Which of 9 crystals that contain silicon has an estimated Vickers hardness of 3.21 GPa, within 0.10 GPa? Candidates were calculated one at a time with GFN1-xTB in tblite.

For each candidate the mean nearest-neighbour distance was known from earlier calculations, as listed in the following table.

```
candidate	structure	mean nearest-neighbour distance (Å)
Si7Sn	Pm	2.4236
Si4Ge3C	P-43m	2.2021
SiGe2Sn3	Cm	2.5271
Si3GeC4	P-43m	1.9457
Si6Ge5Sn	Cm	2.4421
SiGe8Sn	Cm	2.4901
Si2GeSn3	P3m1	2.5326
SiGe	R-3m	2.4469
Si2Ge5C	P-42m	2.2868
```

The candidates were ordered using earlier results for crystals that contain silicon: in those, a larger mean nearest-neighbour distance mostly meant a lower estimated Vickers hardness. The search began with Si4Ge3C, which gave 6.99 GPa. Since the value exceeded the target, Si2Ge5C, with its larger mean nearest-neighbour distance of 2.2868 Å, was taken next, giving 5.69 GPa. By a straight line through the last two points, the target lay at a mean nearest-neighbour distance of about 2.4484 Å. Among the remaining candidates SiGe was nearest (2.4469 Å) and gave 5.90 GPa. Against the rule of thumb, SiGe took the result further from the target. The mean nearest-neighbour distance was clearly not the only factor, and the search continued. Since the value exceeded the target, Si2GeSn3, with its larger mean nearest-neighbour distance of 2.5326 Å, was taken next, giving 3.28 GPa. That result was within the tolerance, and the search among the crystals ended with this one.